## Picking one of the crystals of space group Cmmm that contain oxygen by its Young's modulus

Out of 15 crystals of space group Cmmm that contain oxygen, which has a Young's modulus of 294.1 GPa, within 7.0 GPa? I computed candidates one after another with PET-OMat-S in UPET.

Earlier calculations give the mean nearest-neighbour distance of each candidate:

```
candidate  mean nearest-neighbour distance (Å)
TiTa2NbO8                               2.0268
TiSnO4                                  2.0025
HfSiO4                                  1.8606
VPbO4                                   1.9932
Re3MoO12                                1.8900
NbV3O8                                  1.9646
GeTeO4                                  1.9843
TaIr3O8                                 2.0017
MgTa2O6                                 1.9652
MoSeO4                                  2.0317
NbCrO4                                  2.0087
HfGeO4                                  1.9584
BaNi3O4                                 2.0155
SrCo2O3                                 2.0191
MoTe2O9                                 1.9153
```

Going by past results for crystals of space group Cmmm that contain oxygen, those with a larger mean nearest-neighbour distance mostly show a lower Young's modulus, and the candidate is chosen accordingly.

1. First candidate MgTa2O6, result 227.3 GPa.
2. Too low. A smaller mean nearest-neighbour distance should help, so the next candidate is HfSiO4, with a mean nearest-neighbour distance of 1.8606 Å. It gives 334.7 GPa.
3. Joining the last two results by a straight line, the target falls at a mean nearest-neighbour distance of about 1.9001 Å. Next is Re3MoO12, at 1.8900 Å: 317.3 GPa.
4. Linear estimate: the target sits at a mean nearest-neighbour distance near 1.9292 Å. Of the remaining candidates, MoTe2O9 (1.9153 Å) is closest, giving 243.7 GPa.

Short answer: no hit. If the results so far and the search rule hold, the wanted crystal should have its mean nearest-neighbour distance between 1.8900 Å and 1.9153 Å, and the untried candidates all lie outside that range. Closest result: Re3MoO12 with 317.3 GPa.